### Crystals of two elements: a search by Debye temperature

Among 10 crystals of two elements, which one has a Debye temperature of 466.11 K, within 10.00 K? Calculations with MACE-MPA-0 in MACE 0.3.16 check one candidate at a time.

The candidates and their known mean atomic mass are listed here.

| candidate | structure | mean atomic mass (u) |
|---|---|---|
| In4Pd | Ccce | 113 |
| LaGa3 | Cu3Au type | 87 |
| AuPt3 | Cu3Au type | 196 |
| V7Ir | I4/mmm | 69 |
| MnFe2 | CdI2 type | 56 |
| InCo2 | C2/m | 78 |
| Co3Cu | P-6m2 | 60 |
| Ta2S5 | C2/m | 75 |
| Sc2O3 | R-3c | 28 |
| LaIn6 | P4/nbm | 118 |

We choose by mean atomic mass. For crystals of two elements, a higher mean atomic mass has mostly gone with a lower Debye temperature.

The first candidate is In4Pd. Its Debye temperature comes out as 102.23 K. The result is below the target. We pick a crystal with a lower mean atomic mass. This is Sc2O3, at 28 u. It gives 676.42 K. Draw a straight line through the last two results. It meets the target at a mean atomic mass of about 59 u. So we try Co3Cu, whose mean atomic mass is 60 u. It gives 434.88 K. From the last two results, a straight line points to a mean atomic mass near 56 u. MnFe2 is nearest among the rest, at 56 u. It gives 453.41 K. Answer: none. After four runs, the wanted mean atomic mass should fall between 28 u and 56 u. None of the remaining candidates has a mean atomic mass in that interval. The nearest result was MnFe2's, at 453.41 K.